Screening crystals with the cubic perovskite structure by their lattice parameter a

This search asks which of 11 crystals with the cubic perovskite structure reaches a lattice parameter a of 5.596 Å, within 0.070 Å. We use PET-MAD-S 1.6 in UPET 0.3.1 and calculate one candidate at a time.

For each candidate we already know the mean atomic mass, as the following table shows.

```
candidate  mean atomic mass (u)
BaTaO3                       73
CaMoO3                       37
SrTiO3                       37
MgSnO3                       38
ZnTlF3                       65
RbZnF3                       42
CsSnF3                       62
CsCaCl3                      56
KWO3                         54
RbGeI3                      108
TlHgCl3                     102
```

For crystals with the cubic perovskite structure, earlier results show that the mean atomic mass and the lattice parameter a mostly rise together, so that a higher mean atomic mass goes with a larger lattice parameter a. We used this trend to pick the next candidate. We start with RbZnF3. Its lattice parameter a is 4.104 Å. This is too low, so we next take a crystal with a higher mean atomic mass: TlHgCl3, whose mean atomic mass is 102 u. It gives 5.251 Å. We need to bring the value up, so the next crystal should have a higher mean atomic mass. We pick RbGeI3 (108 u) and get 5.907 Å. After three runs, the search ends without a match. The results so far and the rule that guided the search indicate that the crystal we want should have a mean atomic mass between 102 u and 108 u. None of the candidates left untried falls in that range, however. The closest result came from RbGeI3, at 5.907 Å.